## Screening films that contain zirconium for a target ionisation energy

11 films that contain zirconium are candidates. Goal: ionisation energy 7.1 eV within 0.1 eV. The ionisation energy of each is computed in turn with PBEsol in Quantum ESPRESSO. Before these calculations, all structures had been relaxed with PBE. Earlier calculations give the following values of band gap for the candidates.

```
candidate,crystal structure,film,band gap (eV)
ZrTiO4(100),–,"8 Å, O at the surface",2.9
ZrGeSO3(001),–,"11 Å, S at the surface",1.1
ZrGeO4(001),–,"11 Å, O at the surface",3.6
ZrO2(001),I4_1/amd,10.8 Å,3.1
Zr2SnO6(010),–,"8 Å, Sn at the surface",1.7
Zr2Ti2SeO7(100),–,"8 Å, Se at the surface",2.5
ZrHfSeO3(010),–,"10 Å, Se at the surface",1.9
ZrHfTi2O8(100),I-4m2,3.4 Å,3.3
Zr2WO6(010),–,"8 Å, W at the surface",1.4
ZrGeSeO3(001),–,"11 Å, Se at the surface",0.3
Zr2Ti2SO7(100),–,"8 Å, S at the surface",2.7
```

Guide for the choice: in earlier results on films that contain zirconium, those with a larger band gap mostly had a higher ionisation energy.

1. First candidate: ZrGeSeO3(001). Its ionisation energy is 4.9 eV.
2. The value is too low. ZrO2(001), with a larger band gap of 3.1 eV, comes next and gives 6.0 eV.
3. Below target. ZrGeO4(001), whose band gap is larger at 3.6 eV, gives 7.5 eV.
4. Linear estimate: target at band gap ≈ 3.5 eV. The closest remaining candidate, ZrHfTi2O8(100) at 3.3 eV, gives 7.1 eV.

This is the crystal that was sought. The search ends.